Which pressure gives HfPtTe2Se2 (P2/m) a density of 8.05 g/cm³, within 0.07 g/cm³? This is determined with r2SCAN in VASP 6.6.1. Calculations can be run at 0, 1.5, 3 and 6 GPa only.

First run at 6 GPa: 9.40 g/cm³. So far the result is too high, and because pressure raises the density, the search moves to 3 GPa: 8.91 g/cm³.

Right direction, too short a step. The next run, at 1.5 GPa, gives 8.57 g/cm³. The last two runs, joined by a straight line, put the target at about −0.8 GPa. The run at 0 GPa, nearest available, gives 8.07 g/cm³. This meets the target within the tolerance. The search ends after four runs.